## Screening crystals that contain germanium for a target volume per atom

Question: which of 12 crystals that contain germanium reaches a volume per atom of 11.6 Å³, to within 0.7 Å³? Candidates are run one after another with PW91 in Quantum ESPRESSO 7.5.

The table below gives the known mean atomic mass of each candidate.

| candidate | mean atomic mass (u) |
|---|---|
| GeTe (rock salt) | 100 |
| CoGe (P2_13) | 66 |
| SrAl2Ge2 (P-3m1) | 57 |
| CdAg2Ge (Heusler) | 100 |
| ZrGeO4 (Cmmm) | 38 |
| GeTe (zinc blende) | 100 |
| TiWGe (R3m) | 101 |
| ZnAg2Ge (Heusler) | 88 |
| GeSnO3 (cubic perovskite) | 48 |
| CaLi2GeO4 (I-42m) | 24 |
| Mg2GeO4 (spinel) | 26 |
| GeO2 (P4_2/mnm) | 35 |

For crystals that contain germanium, earlier results point to a rule: a higher mean atomic mass usually means a larger volume per atom. That guides the choice of candidates.

Starting with GeTe (zinc blende), we get 38.4 Å³. Since that is too high, we pick CaLi2GeO4, whose mean atomic mass is lower at 24 u. Its result is 11.2 Å³. This crystal is the one we were after, and the search ends.